## Finding the share of In replaced by Sc that gives In2O3 (R-3c) a chosen band gap

We want the share of In replaced by Sc at which In2O3 (R-3c) has a band gap of 3.812 eV. A deviation of up to 0.100 eV is acceptable. The calculations use PBE in the unnamed plane-wave code. Only the settings 0, 25, 50, 75 and 100 % are open to us.

First run: at 50 %, the result is 2.720 eV. The value lies below the target. One point does not fix the direction. So we try 25 % next, which gives 2.018 eV.

Draw a straight line through the last two results. It meets the target near 89 %. We run the nearest setting, 100 %, and get 4.180 eV. One result at 50 % and one at 100 % enclose the target. The next setting, 75 %, lies in between. It yields 3.856 eV. The target was 3.812 eV. This result lies within the tolerance, so we stop after four runs.